**Pressure needed to reach a target lattice parameter a in TiO2 (P4_2/nmc)**

At which pressure does the lattice parameter a of TiO2 (P4_2/nmc) reach 3.374 Å, within 0.003 Å? This is answered here by calculations with PBE in SIESTA 5.4.2. Keep in mind that runs exist only for 0, 4, 8 and 16 GPa, so the answer must be one of these settings.

Run one is made at 0 GPa. It gives 3.397 Å. The value so far is too high. Since pressure usually shortens the lattice parameters, the next setting to try is 8 GPa, which gives 3.368 Å. The runs at 0 GPa and 8 GPa lie on either side of the target. At 4 GPa, between them, the value is 3.382 Å. No available setting meets the target. Of the neighbouring settings 4 GPa and 8 GPa, whose results bracket 3.374 Å, neither is close enough, and 8 GPa comes nearest with 3.368 Å. Linear interpolation between them puts the target at about 6.3 GPa.

All runs discussed so far are collected in the following table, in the order they were made.

```json
[
  {"pressure (GPa)": 0, "a (Å)": 3.397},
  {"pressure (GPa)": 8, "a (Å)": 3.368},
  {"pressure (GPa)": 4, "a (Å)": 3.382}
]
```